## Using the biaxial strain in the (001) plane to reach a target volume per atom for TeH2O4 (P2_12_12_1)

The task: find the biaxial strain in the (001) plane at which TeH2O4 (P2_12_12_1) has a volume per atom of 10.947 Å³, give or take 0.010 Å³. Calculations with r2SCAN+D3(BJ), run in VASP 6.6.1, will answer it. In this tutorial, the only settings we can run are -2.25, -1.5, -0.75 and 0 %.

To begin, a run at −2.25 % yields 10.707 Å³. So far the value is too low. Since stretching a crystal usually gives it more volume, the next setting should lie on the side this points to, so we try −0.75 %. It gives 10.867 Å³. Using a straight line through the two latest results, the estimate is about 0.00 %. The closest setting we can use is 0 %, and it yields 10.951 Å³. That is within the tolerance of the target, so the search is finished.